At which biaxial strain in the (001) plane does the band gap of SnO2 (rutile) reach 0.497 eV, within 0.020 eV? We answer this with PBE+D3 calculations in PySCF. These calculations start from structures that had already been relaxed with PBEsol. We can only run the calculations at 0, +1.5, +3 and +4.5 %.

First setting: 0 %. Result: 0.786 eV.
The value from the first run, made at the extreme setting, is too high. With only one direction left, we take +3 % next. The result is 0.560 eV.
From the last two runs, a linear estimate points to +3.8 %. Rounding to the nearest available setting, we run at +4.5 % and obtain 0.484 eV.
The value lies within the tolerance of the target, so no further runs are needed.